# Sc2TiGeO6 (R3): biaxial strain in the (0001) plane required for a target minimum direct gap

At which biaxial strain in the (0001) plane does the minimum direct gap of Sc2TiGeO6 (R3) come to 1.98 eV, within 0.01 eV? This is determined with PBE+U in VASP 6.6.1. All crystal structures were relaxed beforehand with LDA. The accessible settings are limited to -1, 0, +1 and +2 %.

A first run at +2 % gives 2.04 eV. The first run, at the limit of the available settings, gave too high a value. Only the settings on one side are left, and 0 % is tried next: 1.98 eV. The target of 1.98 eV is thus met within tolerance, after two runs.